For VCoSi (half-Heusler), we want the share of V replaced by Mo that gives a mean nearest-neighbour distance of 2.357 Å within 0.003 Å. Calculations with PET-OMat-S in UPET settle this. Only the settings 0, 25, 50, 75 and 100 % are available for runs.

Starting at 100 %, we get 2.402 Å.

Since the first run already used a setting at the edge of the range and gave too high a value, only one direction is left. The run with 75 % gives 2.379 Å.

A straight line through the last two runs reaches the target at about 51 %. The nearest available setting is 50 %, which gives 2.371 Å.

A straight line through the two latest results hits the target at about 6 %. The closest setting is 0 %, with a result of 2.347 Å.

A linear estimate from the last two runs puts the target near 21 %. We run at 25 %, the closest setting available, and get 2.359 Å.

The result lies within the tolerance, and the search is done after five runs.